**Biaxial strain in the (0001) plane and the volume per atom of MoS2 (P6_3/mmc)**

At which biaxial strain in the (0001) plane does the volume per atom of MoS2 (P6_3/mmc) reach 17.563 Å³, within 0.020 Å³? PBE+D3(BJ) calculations in VASP answer this. The answer is limited to the computed settings, which are -0.5, 0, +0.5 and +1 %.

At 0 %, the starting point, the result is 17.265 Å³.

The last result is too low. As stretching a crystal usually gives it more volume, the next candidate is +1 %, whose run gives 17.554 Å³. This is within the tolerance of the target, and the search ends after two runs.